Among 9 crystals of space group Cm, the task is to find one with an electronic permittivity of 2.4, within 0.2. Candidates were run with PBE in Quantum ESPRESSO, one by one.

Below, each candidate is listed with its band gap as found in earlier calculations.

| candidate | band gap (eV) |
|---|---|
| Al2SbP | 1.120 |
| CsLiH4SO5 | 4.474 |
| LiSiGeN3 | 3.505 |
| Sc2AlGaN4 | 1.050 |
| AlB2N3 | 2.770 |
| NaSiGeN3 | 2.906 |
| YAlGaN3 | 2.431 |
| Al3Ga2InP6 | 1.551 |
| Al4AsP3 | 1.488 |

Earlier data on crystals of space group Cm point the way here. Those with a larger band gap mostly show a lower electronic permittivity.

Starting with Al3Ga2InP6, the calculated electronic permittivity is 9.4.

Too high, so we looked for a larger band gap. The choice is CsLiH4SO5, whose band gap is 4.474 eV, and the result is 2.4.

This crystal is the one we were looking for, so the search stops here.